The question considered is which of 13 crystals of the CsCl type reaches a Fermi velocity of 9.296 ×10⁵ m/s, with a tolerance of 0.400 ×10⁵ m/s. The Fermi velocity is computed candidate by candidate, with PBEsol in SIESTA.

Earlier calculations give the following values of mean nearest-neighbour distance for the candidates.

```
candidate,mean nearest-neighbour distance (Å)
LiMg,2.95
TiAu,2.79
ZrNi,2.73
CoCu,2.42
BeCo,2.20
MnRu,2.56
LiIn,2.90
AuPt,2.76
CoAg,2.62
SrCd,3.39
LaMg,3.38
AgSn,3.03
VFe,2.47
```

The search draws on a tendency seen in earlier results for crystals of the CsCl type, where those with a larger mean nearest-neighbour distance mostly also have a higher Fermi velocity. The search starts with CoCu, which gives 3.215 ×10⁵ m/s. This result is too low. A crystal with a larger mean nearest-neighbour distance is therefore next. This is AgSn, with a mean nearest-neighbour distance of 3.03 Å. It gives 12.406 ×10⁵ m/s. On a straight line through the last two points, the target corresponds to a mean nearest-neighbour distance of approximately 2.82 Å. The nearest remaining crystal, TiAu (2.79 Å), gives 2.707 ×10⁵ m/s. The straight line through the two most recent results reaches the target at a mean nearest-neighbour distance of about 2.95 Å. LiMg, whose mean nearest-neighbour distance of 2.95 Å is nearest, yields 9.279 ×10⁵ m/s. As the result falls within the tolerance, this crystal is the one the search was for.